Search for the biaxial strain in the (10-10) plane that gives ZnSiN2 (P3m1) a target density

At which biaxial strain in the (10-10) plane does ZnSiN2 (P3m1) have a density of 4.74 g/cm³? A deviation of up to 0.01 g/cm³ is accepted. The search uses PBE calculations run in VASP. The set of accessible settings is limited to -1, 0, +1 and +2 %.

At 0 %, the first run gives 4.68 g/cm³.

Status: the value is too low. Known relation: stretching a crystal usually lowers its density. Next setting: −1 %. Result: 4.74 g/cm³.

This lies within the tolerance. The search ends after two runs.